The goal is to find, among 8 crystals of space group R3m that contain nitrogen, one with an elastic constant C13 of 219 GPa to within 1 GPa. We compute the elastic constant C13 candidate by candidate, using PET-OMat-S in UPET 0.3.1. Here is the volume per atom for every candidate, taken from earlier calculations:

| candidate | volume per atom (Å³) |
|---|---|
| Y3Sc3InN7 | 13.09 |
| Y3Sc3AlN7 | 12.44 |
| Y3Sc3GaN7 | 12.63 |
| Y2Sc2GaN5 | 12.43 |
| Al3CoN | 12.98 |
| AlIn4P2N3 | 18.55 |
| ZrTiNb2N4 | 10.97 |
| AlGa6As4N3 | 18.25 |

So for crystals of space group R3m that contain nitrogen, earlier results say the volume per atom and the elastic constant C13 mostly move in opposite directions. A larger volume per atom tends to mean a lower elastic constant C13, and we pick on that basis.

The first candidate is AlGa6As4N3, and it gives 45 GPa. The result lies below the target. The next candidate therefore has a smaller volume per atom, namely ZrTiNb2N4 at 10.97 Å³, and gives 219 GPa. So this is the crystal we were looking for.